# Search for a target formation energy among crystals that contain zinc

Among 9 crystals that contain zinc, one with a formation energy of -0.62 eV/atom within 0.07 eV/atom is sought. Candidates are calculated one after another using r2SCAN+rVV10 in the unnamed plane-wave code. The candidates and their previously known mean atomic mass are as follows.

```
candidate             mean atomic mass (u)
Zn2AlInO5 (P6_3/mmc)                 39.17
ScZnAu (Cmcm)                       102.44
MgZn4Te5 (I-4m2)                     92.38
HgZnTe2 (R3m)                       130.29
ZnHgI4 (P-4m2)                      128.93
MgZn2Si3N6 (Cm)                      26.95
ZnPbSe2 (P-6m2)                     107.63
MgZn5Te3Se3 (P3m1)                   80.91
MgZnAl2Ga2O8 (Imm2)                  29.36
```

In earlier work on crystals that contain zinc, crystals with a higher mean atomic mass were mostly found to have a higher formation energy. The search uses this tendency to select candidates. Calculated first, Zn2AlInO5 has a formation energy of -2.19 eV/atom. This is too low, so a crystal with a higher mean atomic mass is taken next: ZnPbSe2, whose mean atomic mass is 107.63 u. It gives -0.48 eV/atom. The last two results, taken on a straight line, point to a mean atomic mass of about 102.03 u. The closest remaining crystal, ScZnAu with 102.44 u, gives -0.67 eV/atom. With its result inside the tolerance, this crystal is the one sought, and no further candidates are examined.